We searched 9 crystals of space group P-4m2 that contain arsenic for one with a transverse speed of sound of 2.8 km/s, within 0.1 km/s, computing the transverse speed of sound of each candidate in turn with PBEsol in VASP 6.6.1. The candidates and their known mean atomic mass are as follows.

```
candidate    mean atomic mass (u)
Al3CuAs2Te2                 68.69
AlInAs2                     72.91
Al3CuAs2Se2                 56.53
Al3CuAs2S2                  44.81
Mg2Ag2SbAs                  76.84
AlGa2InAs4                  72.62
Al3InSb2As2                 73.64
Ga2AsP                      61.34
ZnSnAs2                     83.48
```

The choice is guided by earlier results for crystals of space group P-4m2 that contain arsenic, in which a higher mean atomic mass mostly came with a lower transverse speed of sound. Starting with Mg2Ag2SbAs, we obtain 1.6 km/s. The value is below the target, and the next candidate therefore has a lower mean atomic mass. For Al3CuAs2S2, with 44.81 u, the result is 3.1 km/s. Too high, so a higher mean atomic mass was needed next. Al3CuAs2Se2, with a mean atomic mass of 56.53 u, yields 2.8 km/s. That is close enough to the target, 2.8 km/s, and the search ends with this crystal after three runs.